At which strain along [010] under uniaxial stress does the minimum direct gap of FePI (Pmn2_1) come to 0.73 eV, within 0.01 eV? The following runs with PBEsol in GPAW 26.7.0 settle this. The available settings are -2, -1, 0, +1 and +2 %. Calculations at any other setting cannot be requested.

A first run at +2 % yields 0.61 eV. The first run used the setting at one end of the available range, and its result was too low. That leaves only the settings on one side, so the workflow moves on to +1 %, which gives 0.67 eV.

Drawing a straight line through the last two results, we expect the target near 0.0 %. We run the closest available setting, 0 %, and get 0.73 eV. This meets the target within the tolerance, and the search is complete after three runs.